Search for the biaxial strain in the (111) plane that yields a specified volume per atom in Mg3ZnTe4 (P-43m)

Calculations with TPSS, performed in VASP 6.6.1, are used to find the biaxial strain in the (111) plane that brings the volume per atom of Mg3ZnTe4 (P-43m) to 33.64 Å³ within 0.08 Å³. Runs are possible at -2, -1, 0, +1 and +2 % only, and no other settings were considered.

A first run at 0 % gives 32.88 Å³. It is known that stretching a crystal usually gives it more volume. With the value so far too low, +1 % was therefore calculated next, giving 33.28 Å³. A straight line through the last two results reaches the target at about +1.9 %. The nearest available setting, +2 %, gives 33.69 Å³. Since the deviation from 33.64 Å³ is within the tolerance, this setting was accepted and the search was terminated after three runs.